The aim here is to find the thickness of a hydrogen-capped film with (111) faces for which Si (diamond) has a minimum direct gap of 2.33 eV, to within 0.01 eV. Calculations were carried out with GPAW at the GLLB-SC level. The crystal structures had previously been relaxed with PBE. Runs are available at 9.5, 12.6, 15.8 and 18.9 Å and at no other settings.

At 15.8 Å, the calculated value is 2.39 eV. Since the first value is above the target and its dependence on the setting is not yet known, a second run at 12.6 Å was made. The result is 2.48 eV. The previous step increased the deviation from the target. The next setting, 18.9 Å, lies on the opposite side and gives 2.33 eV. This meets the target within the tolerance, and the search is therefore complete.